Using GPAW 26.7.0 with LDA, runs at several settings were made to find the biaxial strain in the (0001) plane at which the mean nearest-neighbour distance of MgZn2S3 (P3m1) is 2.307 Å, within 0.001 Å. Only the settings 0, +1, +2 and +3 % were available for the runs.

The search begins at +1 %, where the result is 2.313 Å. It is known that stretching a crystal usually moves its atoms apart. As the current value was too high, this pointed towards 0 %, and that run returned 2.307 Å. As this falls within the allowed deviation from 2.307 Å, the search stopped here, having taken two runs in total.